For Ga2In2Se3S (P3m1), the biaxial strain in the (0001) plane required for a mean nearest-neighbour distance of 2.530 Å within 0.002 Å is located by successive PBE+D3(BJ) runs in VASP 6.6.1. Calculations are available only at the following settings: -3, -2, -1 and 0 %.

The first setting, 0 %, yields 2.536 Å.

The result so far is too high. Given that stretching a crystal usually moves its atoms apart, -1 % is chosen next and yields 2.527 Å. Neither -1 % nor 0 %, two neighbouring settings whose results enclose the target of 2.530 Å, comes within the tolerance. -1 % is closest, with 2.527 Å. By linear interpolation, the target would be reached at about -0.7 %.